Using PBEsol in VASP 6.6.1, we search for the thickness of a film with (0001) faces at which the minimum direct gap of LiNbO3 (R-3) equals 4.032 eV, give or take 0.005 eV. Since calculations could be done at 4.7, 9.4, 14.2 and 18.9 Å only, the question must be answered among these values.

Starting at 4.7 Å, we find 4.074 eV. The first run used a setting at the end of the available range, and its result was too high. Only settings on one side therefore remain, and the next to try is 9.4 Å, which gives 4.034 eV. That is close enough to 4.032 eV, and the search stops after two runs.